Volume per atom of Sr3Ca3Au2Hg2 (Amm2) as a function of biaxial strain in the (001) plane

At what biaxial strain in the (001) plane does the volume per atom of Sr3Ca3Au2Hg2 (Amm2) come to 30.120 Å³, to within 0.050 Å³? I looked for it with PBEsol, run in VASP. At the moment the only settings I can compute are -1, 0, +1 and +2 %.

I started at 0 %. That gives 30.425 Å³.

Right now the value is too high. Since stretching a crystal usually gives it more volume, I moved to -1 %. The value there is 30.126 Å³. This one is within the tolerance. The search is finished.